Setting the lattice parameter c of AlB3N4 (P-6m2) through the choice of pressure

Using VASP 6.6.1 with r2SCAN+D4, we change the pressure for AlB3N4 (P-6m2) until its lattice parameter c lies within 0.0300 Å of 13.0641 Å. No setting other than 0, 0.5, 1 and 1.5 GPa can be run.

At 1 GPa, the first result is 13.2296 Å. The current result is too high. Because pressure usually shortens the lattice parameters, the step goes to 1.5 GPa. It gives 13.0737 Å. That meets the target 13.0641 Å within the tolerance. Search complete after two runs.